Which of 13 crystals of space group P-3m1 has a maximum zone-centre phonon frequency without LO shift of 636.3 cm⁻¹, within 20.0 cm⁻¹? I calculate the maximum zone-centre phonon frequency without LO shift with PBEsol in VASP 6.6.1, one candidate at a time.

The mean atomic mass of each candidate is already known and listed below.

```
candidate    mean atomic mass (u)
SrAg2Se2                     92.3
Cu3Pt2                      116.2
AlIn2SbP2                    73.4
AlInCu2S4                    49.6
NiPdSn2                     100.6
Ba3ZrTi2O9                   49.5
Sc5InN6                      35.3
Sr2NiPtO6                    52.5
CuAuGe2                     101.4
BaMg2Bi2                    120.8
Rb2Al2Sb2O7                  44.6
AlMoN2                       37.7
CrMoC2                       43.0
```

Among crystals of space group P-3m1, earlier results show that a higher mean atomic mass mostly comes with a lower maximum zone-centre phonon frequency without LO shift. So I use the mean atomic mass to decide which candidate to try. The first candidate is NiPdSn2, and its maximum zone-centre phonon frequency without LO shift comes out as 244.2 cm⁻¹. Too low. The next candidate should have a lower mean atomic mass, so I pick AlInCu2S4 (49.6 u), which gives 456.8 cm⁻¹. The result is below the target. I therefore choose Sc5InN6, with a lower mean atomic mass of 35.3 u, and get 638.3 cm⁻¹. So this crystal is the one I wanted, and I stop here.